**Search over the pressure for a specified maximum zone-centre phonon frequency without LO shift in SnAs (rock salt)**

The aim here is to find the pressure at which SnAs (rock salt) has a maximum zone-centre phonon frequency without LO shift of 112 cm⁻¹, within 1 cm⁻¹, using WC calculations in GPAW 26.7.0. The permitted settings are fixed at 0, 1.5, 3 and 4.5 GPa, and no other values can be requested.

We start at 0 GPa, which gives 94 cm⁻¹.

With the first run at the limit of the range giving too low a value, the remaining settings all lie on one side of it. Of these, 3 GPa is taken next. The result is 112 cm⁻¹.

The result is close enough to 112 cm⁻¹, and the search stops here after two runs.